Using GPAW and PBEsol, we search for the pressure at which WSi2 (I4/mmm) reaches a c-axis product of resistivity and mean free path of 34.30 ×10⁻¹⁶ Ω m² within 0.20 ×10⁻¹⁶ Ω m². Calculations are available only at the following settings: 0, 4, 8, 12 and 16 GPa.

Starting at 8 GPa, the calculation yields 36.36 ×10⁻¹⁶ Ω m². So far the value is above the target. A second point at 16 GPa gives 34.29 ×10⁻¹⁶ Ω m². That value lies close enough to the target of 34.30 ×10⁻¹⁶ Ω m², and the search stops after two runs.